Searching among crystals of space group P-43m for a given Debye temperature

There are 13 crystals of space group P-43m to choose from. We want one whose Debye temperature is 408.2 K, within 20.0 K, and we calculate one candidate at a time with PET-OMat-S in UPET. Before we begin, it helps to see what is known. Earlier calculations give the following volumes per atom for the candidates.

```
candidate,volume per atom (Å³)
Si3Ge5,22.4
Zr3TiCo4Sb4,18.5
ZnCd3S4,24.5
Ge3As4,24.2
Be4SeS3,15.2
Mg3ZnSe4,26.1
Hg4SeS3,27.9
AlIn3P4,24.9
Mn3ZnTe4,31.6
Si5C3,12.7
Mg4TeSe3,28.7
MgZn7Si4,17.7
Al4P3N,17.7
```

Earlier results for crystals of space group P-43m show that those with a larger volume per atom mostly have a lower Debye temperature. We use this to guide the choice.

Our first calculation is for Mn3ZnTe4. The Debye temperature is 176.7 K. The value is below the target. We therefore choose AlIn3P4, which has a smaller volume per atom of 24.9 Å³, and obtain 326.5 K. From the last two points, a straight line gives a volume per atom of about 21.2 Å³ for the target. We pick Si3Ge5, whose volume per atom of 22.4 Å³ is nearest, and obtain 407.9 K. The result lies within the tolerance, so we have found the crystal we wanted after three runs.